Films with (001) faces: search for a set work function

Which of 11 films with (001) faces had a work function of 5.352 eV, to within 0.060 eV, was determined by calculating one candidate at a time with WC in SIESTA 5.4.2. The mean nearest-neighbour distance of each candidate was known from earlier calculations and is listed in the table below.

| candidate | crystal structure | film | mean nearest-neighbour distance (Å) |
|---|---|---|---|
| ZrHfAg(001) | – | 12 Å, Hf at the surface | 2.949 |
| Cu3AgPt(001) | – | 13 Å, Ag at the surface | 2.562 |
| W3Mo2Si10(001) | Fmmm | 11.3 Å | 2.546 |
| NiCu(001) | P4/nmm | 14.1 Å | 2.450 |
| CrO2(001) | P4_2/mnm | 7.2 Å | 1.777 |
| PdSi(001) | Pnma | 15.4 Å | 2.435 |
| SnAs(001) | rock salt | 8.6 Å | 2.832 |
| NiGe(001) | Pnma | 8.5 Å | 2.347 |
| Ge3Sn3Se4O8(001) | – | 8 Å, Se at the surface | 2.052 |
| VO2(001) | P4_2/mnm | 6.8 Å | 1.833 |
| Mg3Cu2O5(001) | – | 10 Å, Cu at the surface | 2.109 |

In earlier results for films with (001) faces, those with a larger mean nearest-neighbour distance had mostly shown a smaller work function. The candidates were selected on this basis.

The search started with SnAs(001), for which the result was 4.377 eV.

Since the value was below the target, the search moved to a smaller mean nearest-neighbour distance with NiGe(001), at 2.347 Å, which gave 4.403 eV.

The value lay below the target. CrO2(001), with a smaller mean nearest-neighbour distance of 1.777 Å, was calculated next and gave 5.810 eV.

The linear estimate from the last two results pointed to a mean nearest-neighbour distance of about 1.963 Å, and Ge3Sn3Se4O8(001), whose mean nearest-neighbour distance was 2.052 Å, came closest of the remaining crystals. It gave 5.378 eV.

This crystal met the tolerance, and the search stopped after four runs.